For CdTe (zinc blende), the share of Te replaced by Se is varied until the density equals 5.71 g/cm³ within 0.01 g/cm³. Each run is a PET-OMAD-S calculation in UPET. Runs are available only at the following settings: 0, 25, 50, 75 and 100 %.

A first calculation at 25 % returns 5.79 g/cm³. Too high. To establish the direction, the next run is at 0 %, which gives 5.82 g/cm³.

The last two runs, joined by a straight line, give an estimate of about 92 %. The next run is at 100 %, the nearest setting available, and gives 5.65 g/cm³. Drawing a straight line through the last two points puts the target near 65 %. The run at 75 %, the closest available setting, gives 5.71 g/cm³. This is within tolerance of the target, and the search ends.